### Search over strain along [010] under uniaxial stress for a wanted minimum direct gap of Ba2SI2 (Ibam)

Calculations with PBE+D3 in CP2K 2026.2 determine the strain along [010] under uniaxial stress that brings the minimum direct gap of Ba2SI2 (Ibam) to 2.789 eV within 0.010 eV. Structures were relaxed beforehand with PBE. The available settings are limited to -3, -1.5, 0, +1.5 and +3 %.

Starting at 0 %, the result is 2.764 eV. Too low, direction unknown from one run. Second run at +1.5 % gives 2.711 eV. Wrong way. Run at -3 % on the opposite side gives 2.903 eV. The runs at -3 % and 0 % bracket the target. Next, -1.5 % between them, giving 2.828 eV. The target 2.789 eV lies between the results for -1.5 % and 0 %, yet both miss the tolerance. The nearest is 0 %, at 2.764 eV. Interpolating linearly gives roughly -0.6 %.